In this exercise, the biaxial strain in the (001) plane is varied until the mean nearest-neighbour distance of Zr2CuSb3 (P-4m2) equals 2.903 Å within 0.001 Å. The values are calculated with SevenNet-l3i5 using SevenNet 0.13.0. The search is restricted to the settings at which runs can be performed, namely -1, 0, +1 and +2 %.

The calculation at +1 %, our starting point, gives 2.914 Å.

We know from physics that stretching a crystal usually moves its atoms apart. With the present value too high, the appropriate next setting is 0 %, and the calculation there gives 2.903 Å. This agrees with the target within the tolerance, and the search concludes.